So here's the problem: of 12 crystals of space group Cm that contain selenium, which one has a formation energy of -0.753 eV/atom, to within 0.030 eV/atom? We'll compute the formation energy one candidate at a time, with PBE+D3(BJ) in VASP.

Each candidate's volume per atom is already known from earlier calculations, and the table shows them.

\begin{tabular}{lr}
\hline
candidate & volume per atom (Å³) \\
\hline
Nb3Se5S & 20.57 \\
ZrMoTe2Se2 & 24.01 \\
W2MoSe3S3 & 18.67 \\
Hf4Te3SeS4 & 25.55 \\
TiNbSnSe6 & 22.49 \\
Ga2Sb2Te5Se & 27.91 \\
Bi4TeSe3S2 & 28.32 \\
Ga4TeSe3 & 25.87 \\
Al3Ga2InSe4S2 & 24.28 \\
Ga3Sb3Te5Se4 & 26.60 \\
Ti2W2SeS7 & 18.14 \\
W4TeSe7 & 20.44 \\
\hline
\end{tabular}

So for crystals of space group Cm that contain selenium, the earlier results suggest a rule: when the volume per atom is larger, the formation energy is mostly higher too. We use that to pick candidates.

For the first run we take Ga4TeSe3 and get -0.480 eV/atom. Too high. We go to a smaller volume per atom and take TiNbSnSe6, whose volume per atom is 22.49 Å³. That gives -0.733 eV/atom. So this crystal is the match, and the search ends after two runs.